I look among 9 crystals that contain zirconium for one with an effective hole mass of 0.37 mₑ within 0.06 mₑ, calculating each candidate in turn with PBEsol in VASP.

I list below the minimum direct gap of each candidate, as known from earlier calculations.

| candidate | structure | minimum direct gap (eV) |
|---|---|---|
| ZrNiGe | half-Heusler | 0.977 |
| Sr3ZrTiO7 | I4mm | 2.095 |
| ZrCO4 | I4_1/amd | 4.468 |
| ZrGe2SnO6 | Pm | 2.794 |
| ZrTiPb2O6 | I4/m | 2.209 |
| Sr2ZrGeO6 | Amm2 | 2.705 |
| ZrTeO4 | Cmmm | 1.666 |
| SrZrO3 | P6_3/mmc | 3.346 |
| ZrHfSn2S8 | C2/m | 0.336 |

In earlier results for crystals that contain zirconium, the effective hole mass mostly rises with the minimum direct gap, so a larger minimum direct gap points to a larger effective hole mass. I picked candidates on that basis. I start with ZrTiPb2O6, whose effective hole mass comes out at 0.66 mₑ. The result is too high. I move to a smaller minimum direct gap and try ZrTeO4 (1.666 eV), which gives 2.61 mₑ. Contrary to the rule of thumb, ZrTeO4 took the value further from the target. The minimum direct gap clearly does not decide everything, and I go on. To bring the value down, I pick ZrHfSn2S8, with a smaller minimum direct gap (0.336 eV), and get 0.35 mₑ. With this result, the search is complete. This is the crystal I was after.